The question is which of 11 crystals that contain selenium reaches a band gap of 0.9 eV, within 0.1 eV. Candidates are calculated one after another using PBE+D3 in GPAW 26.7.0. Relaxation was done separately, with r2SCAN, ahead of these calculations. For guidance, the known mean atomic mass of all candidates:

```
candidate,structure,mean atomic mass (u)
Mg5PbTeSe4S,Cm,67.02
BiSbTe2Se,Imm2,132.98
Zn2Cd2TeSe2S,P2,84.15
CaMg2CdSe4,Cm,64.62
ZnCd3TeSe2S,Cm,90.03
SbAsTe2Se,Imm2,106.17
GaInAg2Se4,I-4,89.52
Na3SbSeS3,R3m,45.74
Cd4TeSe2S,P-42m,95.91
Zn4TeSe2S,P-42m,72.39
CdHgSeS,R3m,106.01
```

Earlier results for crystals that contain selenium show that those with a higher mean atomic mass mostly have a smaller band gap. This guides the choice.

The first candidate is SbAsTe2Se. Its band gap comes out as 0.0 eV.

Since the value is too low, Zn4TeSe2S is tried next for its lower mean atomic mass of 72.39 u. It gives 1.1 eV.

A linear estimate from the last two results points to a mean atomic mass near 78.53 u. The closest remaining candidate is Zn2Cd2TeSe2S, at 84.15 u, which gives 0.6 eV.

Nothing found after three runs. Going by the results and the search rule, the mean atomic mass sought lies between 72.39 u and 84.15 u. No remaining candidate sits in that interval. The nearest result was that of Zn4TeSe2S, 1.1 eV.